Which of 11 crystals of space group R-3 has a density of 4.73 g/cm³, within 0.20 g/cm³? I calculated the density with PET-OMat-S in UPET, one candidate at a time. The mean atomic mass of each candidate is already known and is listed below.

| candidate | mean atomic mass (u) |
|---|---|
| Li2TaAsO6 | 36.57 |
| NbAl10Co | 35.14 |
| Li3VF6 | 18.57 |
| La3Ni2 | 106.82 |
| Ta3Nb3Sb2 | 133.14 |
| Li2VBiS6 | 46.62 |
| Ba2Zr2Ge3O12 | 45.63 |
| TaV6N7 | 41.76 |
| PdPtF6 | 51.94 |
| LaPb2BiO6 | 85.83 |
| La2ScAlO6 | 44.58 |

I relied on a trend seen in earlier results for crystals of space group R-3: where the mean atomic mass is higher, the density is mostly higher as well.

I started with TaV6N7, which gives 7.56 g/cm³. That is too high, so I turned next to a crystal with a lower mean atomic mass: Li3VF6, whose mean atomic mass is 18.57 u. It gives 2.79 g/cm³. A straight line through the last two results puts the target at a mean atomic mass of about 28.00 u. Of the remaining candidates, NbAl10Co comes nearest, at 35.14 u. It gives 3.76 g/cm³. The result lies below the target, so the next candidate was Li2TaAsO6, with a higher mean atomic mass of 36.57 u. Its result is 6.14 g/cm³. I made four runs in total and did not find the crystal I was looking for. By the rule behind the search and the values obtained, its mean atomic mass should lie between 35.14 u and 36.57 u. None of the candidates left untried falls in that window. The nearest value came from NbAl10Co, with 3.76 g/cm³.